Which of the crystals of three elements has the wanted effective hole mass

Which of 10 crystals of three elements has an effective hole mass of 1.539 mₑ, within 0.060 mₑ? We calculate the effective hole mass with PBEsol in Quantum ESPRESSO, one candidate at a time. The following table collects the band gap of the candidates, as earlier calculations give it.

\begin{tabular}{lrr}
\hline
candidate & structure & band gap (eV) \\
\hline
KLi3I4 & Pm-3m & 3.612 \\
La2Si2O7 & P2\_1/m & 4.947 \\
Si5SnC6 & P3m1 & 0.795 \\
TaFeSb & half-Heusler & 0.860 \\
SnSiO4 & P312 & 1.962 \\
GeSnSe4 & I-4 & 1.136 \\
Mg3HgSe4 & Pm & 1.131 \\
ZnSiO3 & R3c & 3.735 \\
LiRuN & P6\_3mc & 0.304 \\
MgZn4O5 & R3m & 0.919 \\
\hline
\end{tabular}

To choose among the candidates, the search uses what earlier results show for crystals of three elements, namely that a larger band gap mostly comes with a larger effective hole mass.

The first candidate, LiRuN, gives 0.533 mₑ.

Since the value is too low, we choose SnSiO4, with a larger band gap of 1.962 eV. The calculation gives 1.570 mₑ.

The crystal thus fulfils the condition, and the search ends after two runs.